Finding the strain along [110] under uniaxial stress that gives BaSn2PbO6 (P4/mmm) a chosen band gap

For BaSn2PbO6 (P4/mmm), we want the strain along [110] under uniaxial stress that gives a band gap of 1.95 eV within 0.01 eV. Calculations with r2SCAN in GPAW settle this. The set of possible settings is limited to -1.6, -0.8, 0, +0.8 and +1.6 %.

Our first run is at 0 %. It yields 1.91 eV. Too low so far, and with one point the direction is unknown. The run at -0.8 % gives 1.96 eV. This is within the tolerance, so the search ends here. Interpolation between the runs gives about -0.640 % for exactly 1.95 eV.